### Change in volume per atom of ZrC (rock salt) as a function of pressure

This search uses PBEsol in VASP to find out at which pressure the change in volume per atom of ZrC (rock salt) comes to -1.802 %, within 0.300 %. Runs can be done only at 5, 10, 15 and 20 GPa, and at no other settings.

First up is 20 GPa, giving -7.062 %. Run one used an extreme setting, and its value was too low. That leaves settings on one side only, and 15 GPa comes next, giving -5.518 %. The last two runs, joined by a straight line, suggest about 3.0 GPa. At 5 GPa, the nearest setting on offer, the result is -2.011 %. This is close enough to -1.802 %, and the search ends.